In this section I look among 16 crystals that contain indium for one whose volume per atom is 30.834 Å³, to within 0.700 Å³. Each candidate was calculated in turn with PET-OMat-S, using UPET. I list here the mean atomic mass of the candidates, a quantity already available for all of them.

| candidate | structure | mean atomic mass (u) |
|---|---|---|
| Y3Al3In2N8 | Pm | 43.1 |
| Li6InAuS4 | R-3 | 40.1 |
| In5Ni6Cu | Pmm2 | 82.5 |
| MgInB2C2 | Pmm2 | 30.8 |
| AlInP2 | P3m1 | 50.9 |
| TiInNi2 | Heusler | 70.0 |
| In5B2N7 | R3m | 49.6 |
| AlGaIn2SbP3 | Pmm2 | 67.6 |
| In3SbAsP | P3m1 | 95.4 |
| GaIn3P4 | R3m | 67.3 |
| AlIn3Sb4 | Pm-3m | 107.3 |
| In4NiAg | P4/mmm | 104.3 |
| In2GeTe | I-42d | 107.5 |
| ZrIn | CsCl type | 103.0 |
| Al3InAs2P2 | I2_12_12_1 | 50.9 |
| Li2InPd | F-43m | 58.8 |

To choose among the candidates, I rely on a trend seen in earlier results for crystals that contain indium: where the mean atomic mass is higher, the volume per atom is mostly larger as well.

The search starts with Li2InPd. Its volume per atom is 16.449 Å³.

As the value is too low, I went on to In2GeTe, whose mean atomic mass of 107.5 u is higher. The calculation gives 34.193 Å³.

A straight line through the last two results puts the target at a mean atomic mass of about 98.3 u. Of the remaining candidates, In3SbAsP comes nearest, at 95.4 u, and it gives 30.784 Å³.

I stop here, since this crystal meets the target of 30.834 Å³.